We search 8 crystals of two elements for a density of 7.80 g/cm³, within 0.20 g/cm³. Each candidate needs its own calculation. These use RPBE+D3 in VASP 6.6.1.

For all candidates, the mean atomic mass is known in advance. It is listed below.

\begin{tabular}{lr}
\hline
candidate & mean atomic mass (u) \\
\hline
BN (R3m) & 12 \\
KBr (rock salt) & 60 \\
CrBr2 (C2/m) & 71 \\
ScF3 (ReO3 type) & 25 \\
TaF3 (ReO3 type) & 59 \\
MoTe2 (P6\_3/mmc) & 117 \\
PdBi2 (C2/m) & 175 \\
GaF (zinc blende) & 44 \\
\hline
\end{tabular}

Earlier data on crystals of two elements help here. In these, the density is mostly higher where the mean atomic mass is higher. This tells us which candidate to try.

The first candidate is CrBr2. Its density comes out as 4.23 g/cm³.

Too low. We move to a higher mean atomic mass and choose MoTe2 (117 u). The result is 7.54 g/cm³.

This is too low. So we pick a crystal with a higher mean atomic mass: PdBi2, with 175 u. It gives 11.33 g/cm³.

Look at the range of mean atomic mass that the search points to. It runs from 117 u to 175 u. This range follows from the results so far and from the rule that guided the search. None of the remaining candidates lies in it. Of all crystals tried in the three runs, MoTe2 came nearest, at 7.54 g/cm³. So the search ends without finding the wanted crystal.